# Required pressure for a given density of HfS2 (CdI2 type)

The question is at which pressure the density of HfS2 (CdI2 type) reaches 6.5 g/cm³, within 0.1 g/cm³. I answer it with optB88-vdW calculations in CP2K. I can run the calculation at 0, 2, 4 and 8 GPa and at no other setting.

A first calculation at 0 GPa yields 6.1 g/cm³.

It is known that pressure raises the density. The value I have is too low, so I stepped to 4 GPa on the appropriate side and obtained 6.5 g/cm³. That is within tolerance, so I stopped there.